Ba2ZrTiO6 (P4/mmm): the strain along [001] under uniaxial stress needed for a wanted volume per atom

At which strain along [001] under uniaxial stress does the volume per atom of Ba2ZrTiO6 (P4/mmm) reach 13.78 Å³, within 0.01 Å³? I answer this with PBEsol calculations in Quantum ESPRESSO. I can run calculations only at the following settings: 0, +0.8, +1.6 and +2.4 %.

Run one, at 0 %: 13.66 Å³. So far the result is too low. Because stretching a crystal usually gives it more volume, the next run used +0.8 %. It gives 13.72 Å³. A linear estimate from the two latest runs gives about +1.60 %. The closest setting I can use is +1.6 %. It gives 13.78 Å³. The value is close enough to 13.78 Å³, so I end the search after three runs.